Finding the share of Sn replaced by Si at which K2SnO3 (Pnma) reaches a target lattice parameter c

The question is at which share of Sn replaced by Si the lattice parameter c of K2SnO3 (Pnma) reaches 6.9804 Å, within 0.0030 Å. We answer it with PBEsol calculations in VASP. The available runs are at 0, 25, 50, 75 and 100 % only.

Starting from 100 %, we obtain 6.8845 Å. The first run used a setting at the end of the range. Its result was too low. Only settings on one side remain. The next run uses 50 %. It gives 6.9807 Å. This is close enough to 6.9804 Å, within the tolerance. The search ends after two runs.